Value of the biaxial strain in the (0001) plane for a chosen strain normal to the plane in W2TeSe3 (P3m1)

At which biaxial strain in the (0001) plane does the strain normal to the plane of W2TeSe3 (P3m1) reach 1.645 %, within 0.200 %? rVV10 calculations in the unnamed code answer this. Calculations are available only at the following settings: -3, -1.5, +1.5 and +3 %.

The run at +3 % comes first and gives −1.472 %. Because a crystal that is stretched in a plane usually gets thinner across it and the value so far is too low, −1.5 % is the setting to try next. It gives 0.806 %. A linear estimate from the last two runs points to about −3.2 %. The closest setting available is −3 %, which gives 1.614 %. With this value inside the tolerance, the search is complete after three runs.